Finding the biaxial strain in the (0001) plane that gives HfSn2S6 (P-3m1) the wanted minimum direct gap

The minimum direct gap of HfSn2S6 (P-3m1) should come to 2.500 eV, within 0.009 eV. I searched for the biaxial strain in the (0001) plane that does this, using HSE06@PBE in GPAW 26.7.0. Before these runs, the structures were relaxed with a different method, r2SCAN+D3(BJ). We can only run it at -3, -2, -1 and 0 %.

At -3 %, the result was 2.418 eV. The first run used a setting at one end of the range, and its value was too low. So only settings on one side are left. Next I tried -2 %. It gives 2.496 eV. So -2 % does it, with 2.496 eV. In total I needed two runs.